**Strain along [0001] under uniaxial stress needed for a chosen transverse strain in Si (R-3)**

Target: a transverse strain of 0.133 % for Si (R-3), within 0.020 %. Setting: strain along [0001] under uniaxial stress. Method: r2SCAN in GPAW 26.7.0. Runs can be done only at -1, -0.5, +0.5 and +1 %, and at no other settings.

The first run, at +1 %, gives -0.171 %. -0.5 % comes next, because the value is too low and a crystal that is stretched in one direction usually shrinks across it. This run gives 0.083 %. Using a straight line through the two latest runs, the estimate is about -0.80 %. The nearest setting available is -1 %. Result: 0.168 %. Between -1 % and -0.5 %, two adjacent settings, the result passes 0.133 %, yet neither one lands within tolerance. The nearest is -1 %, giving 0.168 %. A linear estimate places the crossing near -0.79 %.